Calculations with r2SCAN in VASP 6.6.1 determine at which pressure the volume per atom of NbN (rock salt) reaches 10.89 Å³, to within 0.01 Å³. No setting other than 0, 1.5, 3 and 4.5 GPa can be run.

At 0 GPa, the first run yields 11.01 Å³.
So far the result is too high. Because pressure lowers the volume per atom, the search moves to 3 GPa. The result there is 10.91 Å³.
The step helped but did not reach the target. A run further on, at 4.5 GPa, yields 10.86 Å³.
No setting meets the tolerance. The results for 3 GPa and 4.5 GPa bracket the target of 10.89 Å³, but neither lies within tolerance. The closest is 3 GPa, at 10.91 Å³. A straight line between the two results reaches 10.89 Å³ at about 3.6 GPa.